### A screen of crystals that contain hafnium by density of states near the Fermi level

In this part we want to find which of 10 crystals that contain hafnium has a density of states near the Fermi level of 0.6 states/eV per atom, within 0.1 states/eV per atom. The density of states near the Fermi level is calculated for one candidate at a time with PBEsol in VASP.

From earlier calculations we already know the mean nearest-neighbour distance for every candidate. These values are shown here:

| candidate | structure | mean nearest-neighbour distance (Å) |
|---|---|---|
| HfV | CsCl type | 2.82 |
| Hf2TeN2 | P-3m1 | 2.31 |
| YZrHf2 | P-6m2 | 3.13 |
| Hf2AlC3 | P-3m1 | 2.24 |
| Hf2TiNb2C5 | I4mm | 2.20 |
| HfNbWC3 | P3m1 | 2.21 |
| Hf2ZnC | P6_3/mmc | 2.42 |
| HfPb | CsCl type | 3.08 |
| Hf3TiN2 | Amm2 | 2.15 |
| HfTi4N5 | C2/m | 2.09 |

For crystals that contain hafnium, a larger mean nearest-neighbour distance usually goes along with a higher density of states near the Fermi level, based on earlier results. This helped us choose the next candidate.

We started with HfTi4N5, which gives 0.4 states/eV per atom.

This is lower than we want, so we went to Hf2AlC3, whose mean nearest-neighbour distance of 2.24 Å is larger. We get 0.4 states/eV per atom.

That falls short of the target. Moving to a larger mean nearest-neighbour distance, we tried Hf2ZnC at 2.42 Å, which gives 0.6 states/eV per atom.

This matches 0.6 states/eV per atom within the tolerance, so the search is over.